**Screening crystals of space group P-62c for a target mean nearest-neighbour distance**

To find which of 10 crystals of space group P-62c reaches a mean nearest-neighbour distance of 1.859 Å within 0.040 Å, candidates are calculated in turn with PBEsol in the unnamed plane-wave code. The mean atomic mass is already known for each candidate and is listed in the following table.

```
candidate,mean atomic mass (u)
Ta2NbN3,83
Ca3Ag3AsP2,65
Mo3As2P,78
BaInBO3F2,44
BaAlBO3F2,33
Ta2NbP3,91
Ta2NbC3,82
HfTi2Te3,110
BaGaBO3F2,38
Mo3AsP2,71
```

The search is guided by a trend seen in earlier results for crystals of space group P-62c, where a higher mean atomic mass mostly comes with a larger mean nearest-neighbour distance.

For Mo3As2P, the first candidate, the result is 2.494 Å.

The value is above the target. The next candidate therefore has a lower mean atomic mass: BaGaBO3F2, at 38 u, gives 1.767 Å.

A straight line through the last two results puts the target at a mean atomic mass of about 43 u. Of the candidates left, BaInBO3F2 (44 u) comes nearest, and it gave 1.841 Å.

That value is close enough to the target of 1.859 Å, so this crystal is the one sought.